For Na3SbS4 (I-43m), the aim is to find the pressure at which the volume per atom becomes 22.059 Å³, within 0.080 Å³. This was done with r2SCAN, using VASP. I should say that runs are possible at 0, 0.5, 1 and 2 GPa and at nothing in between.

The first run, at 0 GPa, gave 22.985 Å³. The value so far is too high. Since pressure lowers the volume per atom, the next setting belongs on the side that corrects this, so I tried 1 GPa, which gives 22.100 Å³. That meets the target within the tolerance, so there was no need to go further. In all, the search used two runs.